## Finding the share of Cd replaced by Be that gives CdTe (zinc blende) the wanted longitudinal speed of sound

I looked for the share of Cd replaced by Be at which CdTe (zinc blende) has a longitudinal speed of sound of 3.5 km/s, allowing 0.1 km/s either way, using PBEsol in VASP 6.6.1. The calculations can only be carried out at 0, 25, 75 and 100 %, so the answer is limited to these settings.

At 100 %, the first calculation gave 4.7 km/s.

With the extreme setting of the first run giving too high a result, every remaining candidate lay on a single side of it. Of these, 25 % was tried next, and the calculation returned 3.5 km/s. With this result the target is met within the tolerance, after two runs.